The aim of this part of the work was to locate the biaxial strain in the (001) plane for which the density of ScAs (rock salt) equals 4.858 g/cm³ within a tolerance of 0.020 g/cm³. The calculations were carried out with PET-OMAD-S in UPET. Since runs are possible only at -2, -1, 0, +1 and +2 %, the answer is restricted to these values.

We began at 0 %, where the calculation yields 5.024 g/cm³.
It is known that stretching a crystal usually lowers its density. As the current result was too high, this pointed to +2 % as the next setting, and the run there gave 4.855 g/cm³.
This is close enough to the target of 4.858 g/cm³ to fall within the tolerance, which ended the search.